### Finding the pressure that gives TaCo3 (R-3m) a target density

The task was to determine at which pressure TaCo3 (R-3m) has a density of 13.3 g/cm³ to within 0.1 g/cm³. I answered it with PET-OMAD-S runs in UPET 0.3.1. Calculations can be carried out at 0, 5, 10 and 15 GPa and at no other setting.

The first run, at 0 GPa, gave 12.9 g/cm³.
The value so far is too low. Since pressure raises the density, I moved to 5 GPa, which gave 13.1 g/cm³.
From a straight line through the last two runs I expected the target near 10.0 GPa. The run at 10 GPa, the nearest setting, gave 13.3 g/cm³.
The result lies within the tolerance of the target, so no further runs are needed.